Using GPAW 26.7.0 with r2SCAN, we calculate the minimum direct gap of 9 crystals of space group C2/m, one at a time, until one reaches 0.7 eV within 0.1 eV.

We start from the formation energy of the candidates, as found in earlier calculations.

| candidate | formation energy (eV/atom) |
|---|---|
| TlAg3Se2 | -0.22 |
| RbAuI3 | -0.93 |
| Sr2HfSnO6 | -3.08 |
| Mg3Zn2Pb3S8 | -1.00 |
| TiO2 | -3.30 |
| Cs2PbSe3 | -0.96 |
| ScAlIn2N4 | -0.74 |
| YSc4N5 | -2.11 |
| CdBiS2Br | -0.76 |

In earlier results for crystals of space group C2/m, candidates with a higher formation energy were mostly those with a smaller minimum direct gap. This informs which one we try next. The first candidate is TiO2, with a minimum direct gap of 3.4 eV. The value is above the target. The next candidate should have a higher formation energy. Mg3Zn2Pb3S8 has -1.00 eV/atom, and it gives 1.8 eV. The result is above the target. Next is TlAg3Se2, with a higher formation energy of -0.22 eV/atom, giving 0.7 eV. This is the crystal we were after, which completes the search.